From 9 crystals of three elements, a crystal with a density of states near the Fermi level of 0.82 states/eV per atom, within 0.03 states/eV per atom, is to be found. Candidates are calculated singly with r2SCAN in the unnamed code. The calculations were based on structures previously relaxed with rVV10. The following table gives the mean atomic mass of each candidate, known in advance.

| candidate | structure | mean atomic mass (u) |
|---|---|---|
| Si4GeC3 | P3m1 | 27.63 |
| IrOsTe4 | P2/m | 148.81 |
| CuSnO2 | P4/nmm | 53.56 |
| IrOsSe4 | P2/m | 116.39 |
| MoSnTe4 | P3m1 | 120.84 |
| IrOsS4 | P2/m | 85.11 |
| AlBAs2 | C2/m | 46.91 |
| GaAlAs2 | P-3m1 | 61.64 |
| ScVBr6 | P-31m | 71.92 |

For crystals of three elements, earlier calculations indicate that the density of states near the Fermi level is mostly higher where the mean atomic mass is higher. Candidates are selected with this in mind.

First, Si4GeC3 is calculated. Its density of states near the Fermi level is 0.18 states/eV per atom. Since the value is too low, IrOsSe4 is calculated next for its higher mean atomic mass of 116.39 u. The result is 0.94 states/eV per atom. Since the value is too high, IrOsS4 is calculated next for its lower mean atomic mass of 85.11 u. The result is 0.85 states/eV per atom. The crystal sought is thus identified after three runs.